Target: a mean nearest-neighbour distance of 2.4222 Å for MoSeS (single layer), within 0.0020 Å. Setting: biaxial strain in its plane. Method: PBEsol in VASP. Runs can be done only at -3, -1.5, 0, +1.5 and +3 %, and at no other settings.

The first run, at 0 %, gives 2.4299 Å.

The value so far is too high. Since stretching a crystal usually moves its atoms apart, the next run uses -3 %, which gives 2.4135 Å.

Using a straight line through the two latest runs, the estimate is about -1.4 %. The nearest setting available is -1.5 %. Result: 2.4214 Å.

This result is within tolerance, and the search is done.